Using PBE in VASP, we calculate the effective electron mass of 13 crystals of space group Pm that contain oxygen in sequence until one reaches 0.34 mₑ within 0.01 mₑ.

For each candidate, the band gap is known from earlier calculations and is listed below.

| candidate | band gap (eV) |
|---|---|
| Ca2ZnCdO4 | 1.51 |
| CsRbP2H4O8 | 5.05 |
| LuYSc2O6 | 3.08 |
| Cd2SeSO8 | 2.24 |
| Al3InO6 | 1.60 |
| Ba2ZnCdSe2O2 | 0.50 |
| YGaH2O4 | 3.14 |
| Mg2AlGaIn2O8 | 2.16 |
| MgCdSn2O4 | 0.69 |
| LuYAl2O6 | 3.76 |
| Li8H6BrClO6 | 4.61 |
| CaZn3O4 | 1.28 |
| Ba3SrZr4O12 | 3.29 |

Guided by earlier results for crystals of space group Pm that contain oxygen, in which the effective electron mass is mostly larger where the band gap is larger, the search proceeds accordingly. Starting with Ba3SrZr4O12, we obtain an effective electron mass of 0.57 mₑ. Too high: the next candidate needs a smaller band gap. Ca2ZnCdO4, at 1.51 eV, yields 0.34 mₑ. After two runs, this crystal is identified as the one sought.